Here we search for the biaxial strain in the (0001) plane that gives Na2LiF3 (P-3m1) an in-plane stress of -2.603 GPa, within 0.200 GPa. Each run is a calculation with PET-OMAD-S in UPET 0.3.1. Only the settings -2, -1, +1 and +2 % can be used for the runs, so we have to pick from this list.

The calculation at +2 % comes first and gives 2.037 GPa. The value so far is too high. Since more stretching needs more tensile stress, the next run uses -1 %, and it gives -1.145 GPa.

Following a straight line through the last two runs, the target should be at about -2.4 %. So we try -2 %, the nearest available setting, and get -2.513 GPa. This falls within the tolerance, so the search is finished.